Which of 16 films with (110) faces has a band gap of 2.61 eV, within 0.20 eV? We calculate the band gap for one candidate at a time, using r2SCAN+rVV10 in the unnamed plane-wave code. Below is the mean nearest-neighbour distance of each candidate. These numbers are from earlier calculations.

| candidate | crystal structure | film | mean nearest-neighbour distance (Å) |
|---|---|---|---|
| MgSiO3(110) | Cmcm | 10.3 Å | 1.80 |
| Ti3Pb2O8(110) | C2/m | 16.0 Å | 1.96 |
| PbSe(110) | rock salt | 11.0 Å | 2.96 |
| PbS(110) | rock salt | 14.6 Å | 2.85 |
| ScN(110) | zinc blende | 10.3 Å | 2.06 |
| Cs2SiF6(110) | Fm-3m | 12.5 Å | 2.00 |
| MgSc(110) | CsCl type | 10.1 Å | 3.10 |
| LaNiBi(110) | half-Heusler | 11.7 Å | 2.70 |
| Ta3WMo2(110) | P4/mmm | 6.8 Å | 2.75 |
| HfNiGe(110) | half-Heusler | 8.2 Å | 2.44 |
| NaGe2N3(110) | Cmc2_1 | 15.1 Å | 1.90 |
| GaP(110) | zinc blende | 3.9 Å | 2.28 |
| Ba2YNbO6(110) | Fm-3m | 12.0 Å | 2.15 |
| TiNiGe(110) | half-Heusler | 11.9 Å | 2.38 |
| TiO2(110) | I4_1/amd | 12.0 Å | 1.87 |
| Cs2PtBr4F2(110) | – | 8 Å, F at the surface | 2.47 |

The choice was guided by earlier results for films with (110) faces. In that group, those with a larger mean nearest-neighbour distance mostly have a smaller band gap. For Ti3Pb2O8(110), the first candidate, we get 2.29 eV. That value is too low. We move to a smaller mean nearest-neighbour distance and take NaGe2N3(110), whose mean nearest-neighbour distance is 1.90 Å. The result is 2.61 eV. This result is within the tolerance, so the search is over. This is the crystal we wanted.